### Y2AlBN4 (Cm): choosing the pressure to reach a target lattice parameter a

The target is a lattice parameter a of 10.975 Å for Y2AlBN4 (Cm), with a tolerance of 0.020 Å. We vary the pressure and calculate each setting with PBE in VASP. For this question the available settings are 0, 2.5, 5, 7.5 and 10 GPa. Intermediate values cannot be run.

We start at 10 GPa and obtain 10.805 Å. The result so far is too low, and pressure usually shortens the lattice parameters. On that basis the search continues with 7.5 GPa, which returns 10.895 Å. Drawing a straight line through the last two results, we expect the target at about 5.3 GPa. The nearest setting we can use is 5 GPa, and it gives 10.989 Å. This is within the tolerance, so the search ends here.

The runs discussed above are listed in the table that follows, in the order they were performed.

| pressure (GPa) | a (Å) |
|---|---|
| 10 | 10.805 |
| 7.5 | 10.895 |
| 5 | 10.989 |